Calculations with SevenNet-0+D3(BJ) in SevenNet search 13 crystals that contain gallium for a mean nearest-neighbour distance of 2.582 Å, within 0.040 Å, one candidate at a time.

For every candidate, the mean atomic mass is available beforehand and appears in the table below.

```
candidate          mean atomic mass (u)
AlGaSbAs (P3m1)                      73
Ga4SiSnO10 (Amm2)                    37
Al3GaO6 (R32)                        25
GaB5AsN5 (P1)                        22
Al2Ga2InP5 (Imm2)                    46
GaInSeS (R3m)                        74
Ga4SbAsP2 (Pmm2)                     67
GaInS2 (P6_3mc)                      62
ScGaO3 (C2/m)                        33
Ga3AlAs4 (P-43m)                     67
AlGaIn2P4 (R3m)                      56
GaInSe2 (P-6m2)                      86
GaPO4 (P3_121)                       27
```

For crystals that contain gallium, earlier results link a higher mean atomic mass to a larger mean nearest-neighbour distance in most cases, and the search relies on this link. For the first candidate, GaPO4, the calculation gives 1.594 Å. Too low, so we pick a crystal with a higher mean atomic mass. The choice is GaInSeS, at 74 u, which gives 2.505 Å. To raise the result, the next candidate is GaInSe2, whose mean atomic mass of 86 u is higher. It gives 2.559 Å. This matches the target of 2.582 Å, and the search stops after three runs.